The aim is to identify which of 13 crystals of space group P-6 that contain germanium has a volume per atom of 14.352 Å³, to within 0.090 Å³. The volume per atom is calculated with PET-OMAD-S in UPET, one candidate at a time.

For all candidates, the mean atomic mass is known in advance and is given below.

| candidate | mean atomic mass (u) |
|---|---|
| Pt6SiGeSn | 154 |
| Pd4SiGe | 88 |
| TaPt6SiGe | 161 |
| Pt6Si2Ge | 144 |
| Ru6SiGe2 | 87 |
| ZrPd12Si3Ge2 | 89 |
| Ti3Ir3Si2Ge | 94 |
| Ti3Co3SiGe2 | 55 |
| Hf3Ge3N8 | 62 |
| Pt6SiGe2 | 149 |
| Si3Ge3N8 | 30 |
| Pd6SiGe2 | 90 |
| Pd6Si2Ge | 85 |

The choice of candidates draws on earlier results for crystals of space group P-6 that contain germanium, which indicate that a higher mean atomic mass mostly goes together with a larger volume per atom.

1. The first candidate is Pd6SiGe2, with a volume per atom of 14.489 Å³.
2. The result is above the target, which points to a crystal with a lower mean atomic mass. For Ru6SiGe2, with a mean atomic mass of 87 u, the value obtained is 13.754 Å³.
3. The result is below the target, which points to a crystal with a higher mean atomic mass. For ZrPd12Si3Ge2, with a mean atomic mass of 89 u, the value obtained is 14.536 Å³.
4. To lower the result, a candidate with a lower mean atomic mass is selected, namely Pd4SiGe (88 u). It yields 14.325 Å³.

As this value is within the tolerance of the target, the search is concluded, and this crystal is the one sought.